**Identifying which of the crystals of space group Cm meets a set Debye temperature**

Among 10 crystals of space group Cm, a crystal with a Debye temperature of 159 K, within 20 K, was sought. Candidates were calculated one after another using PET-MAD-S 1.6 in UPET 0.3.1. Values of volume per atom for each candidate, taken from earlier calculations, were as follows.

```
candidate    volume per atom (Å³)
TaNb3Bi2As2                20.098
In4SbP2N                   24.552
BaMgI2F2                   27.547
TiW2MoSi5                  13.860
TaNb3N5                    11.231
Sc3AlInN5                  10.988
AlGa3P2N2                  15.549
Mg2Zn2HF7                  10.951
NaLiSi4N6                  10.167
Zn4TeS3                    21.727
```

The choice was guided by earlier results for crystals of space group Cm: in most of them, a larger volume per atom came with a lower Debye temperature. For the first candidate, TaNb3N5, the calculated Debye temperature was 578 K. The value was too high. The search moved to a larger volume per atom with Zn4TeS3 (21.727 Å³), which gave 304 K. The last two results, joined by a straight line, suggested a volume per atom of about 27.281 Å³. The next run was therefore for BaMgI2F2, at 27.547 Å³, and gave 171 K. This crystal was accepted as the one sought, which ended the search.